Locating a target effective hole mass among crystals that contain magnesium

Suppose we need a crystal with an effective hole mass of 0.310 mₑ, within 0.070 mₑ, from a set of 12 crystals that contain magnesium. Calculations with PBEsol in VASP are done for one candidate after another.

We begin from the band gap of each candidate, known from earlier calculations and shown in the table below.

| candidate | band gap (eV) |
|---|---|
| SrMg2Bi2 (P-3m1) | 0.512 |
| Mg2Zn3O5 (Cm) | 1.494 |
| MgZnSiGeN4 (P1) | 2.945 |
| Mg4Cd4TeSe3S4 (Imm2) | 1.187 |
| Mg2Zn2Te3S (Pm) | 0.521 |
| MgCd2Te2Se (Cm) | 0.990 |
| Mg3CdSe4 (Cm) | 1.891 |
| Mg3ZnSi2Sn2O12 (P1) | 2.215 |
| MgHgTeSe (Pmm2) | 0.417 |
| CaMgAlAgS4 (I-4) | 2.156 |
| Mg3As2 (Pn-3m) | 0.603 |
| Mg3Zn4Se4S3 (Imm2) | 1.813 |

Earlier results help here. Among crystals that contain magnesium, those whose band gap is larger mostly have an effective hole mass that is larger, and this guides the choice. We begin with MgHgTeSe, which gives 0.141 mₑ. The value lies below the target, so the next candidate should have a larger band gap. We choose Mg3As2 (0.603 eV) and obtain 0.493 mₑ. A straight line through the last two results puts the target at a band gap of about 0.506 eV. Of the remaining candidates, SrMg2Bi2 comes nearest with 0.512 eV, and it gives 0.092 mₑ. That falls short, so a crystal with a larger band gap is next. For Mg2Zn2Te3S, with a band gap of 0.521 eV, we find 0.298 mₑ. This is the crystal we wanted, and the search ended after four runs.